Locating a target lattice parameter c for ZrHf (Cmmm) by scanning the pressure

This work finds, by PET-OMAD-S calculations with UPET, the pressure for which the lattice parameter c of ZrHf (Cmmm) equals 5.18 Å to within 0.01 Å. Runs are available at 0, 1.5, 3 and 4.5 GPa and at no intermediate values.

At 0 GPa, the initial calculation yields 5.25 Å. The value so far is too high. Since pressure usually shortens the lattice parameters, the next run uses 1.5 GPa and gives 5.22 Å.

Next comes 3 GPa, the setting closest to the linear estimate of about 3.5 GPa. It gives 5.19 Å. Agreement with the target of 5.18 Å is within the tolerance, which concludes the search after three runs.